**Finding the share of P replaced by As at which Al2In2SbP3 (Amm2) reaches a target lattice parameter a**

Calculations with PET-OMAD-S in UPET are used to locate the share of P replaced by As at which Al2In2SbP3 (Amm2) has a lattice parameter a of 4.1974 Å, within 0.0060 Å. Calculations are available only at 0, 33.3, 66.7 and 100 %.

The initial run is made at 100 % and gives 4.2432 Å.

A value that is too high at the extreme setting of the range leaves only one direction open. The search continued with 33.3 % and obtained 4.1610 Å.

A straight line through the previous two results crosses the target at about 63 %. Taking the nearest available setting, 66.7 %, yields 4.1943 Å.

This meets the target 4.1974 Å within the tolerance, and no further run is needed.

For reference, the runs described above are listed below in the sequence in which they were made.

```
share replaced (%)	a (Å)
100	4.2432
33.3	4.1610
66.7	4.1943
```